## Crystals that contain potassium: selection by bulk modulus

Sought: a crystal, out of 13 crystals that contain potassium, whose bulk modulus is within 0.70 GPa of 16.41 GPa. Method: PET-OMAD-S. Program: UPET 0.3.1. One candidate per run.

Earlier calculations give the following values of the mean nearest-neighbour distance for the candidates.

```
candidate   structure  mean nearest-neighbour distance (Å)
K2Ba3SrCa2        R3m                               4.1151
K2AgP            Cmcm                               2.8720
K2HF           P4/mmm                               2.6997
KLiTe        P6_3/mmc                               3.0185
K4HF3           Pm-3m                               2.6779
KTlO2            R-3m                               2.4175
KLi3I4          Pm-3m                               3.1521
K4HI3           Pm-3m                               3.4263
K2InAgCl6       Fm-3m                               2.7487
KSnSb          P6_3mc                               3.0973
KC               Immm                               2.1167
K4Li4Te3S        I4mm                               2.8817
K2GeSnSb2        P3m1                               3.0365
```

Trend for crystals that contain potassium from earlier results: larger mean nearest-neighbour distance, mostly lower bulk modulus. The search follows this trend. K4Li4Te3S is taken first. Result: 19.29 GPa. The result is too high. KLiTe, with a larger mean nearest-neighbour distance of 3.0185 Å, follows and gives 16.69 GPa. With a deviation from 16.41 GPa inside the tolerance, this crystal is the one sought.